Here I determine, with PBEsol calculations in VASP 6.6.1, the pressure at which KLaHfNbO6 (F-43m) has a mean nearest-neighbour distance of 2.158 Å within 0.001 Å. Only the settings 0, 1.5, 3 and 4.5 GPa can be calculated here.

My first run is at 0 GPa and yields 2.173 Å.

So far the result is too high, and pressure usually brings the atoms closer together. I therefore tried 1.5 GPa next and got 2.168 Å.

Drawing a straight line through the last two results, I expect the target at about 4.5 GPa. At 4.5 GPa, the nearest setting, I get 2.157 Å.

That is close enough to the target of 2.158 Å, and the search ends here.